**How the biaxial strain in the (111) plane is chosen to give RbAlO2 (Fd-3m) a wanted strain normal to the plane**

For RbAlO2 (Fd-3m), a strain normal to the plane of -0.35 % is wanted, with a tolerance of 0.08 %. The biaxial strain in the (111) plane is changed from run to run, and the strain normal to the plane is calculated each time with PET-OMAD-S in UPET 0.3.1. It should be kept in mind that runs are possible at -1.6, -0.8, +0.8 and +1.6 % and at no other settings.

The first run is made at -0.8 %, and a value of 0.41 % is obtained.
So far the result is too high. It is known that a crystal that is stretched in a plane usually gets thinner across it. Accordingly, +0.8 % is tried next, and -0.40 % is obtained.
The required accuracy has been reached, and the search is finished with two runs.
If the runs are interpolated, exactly -0.35 % would be reached at about +0.701 %.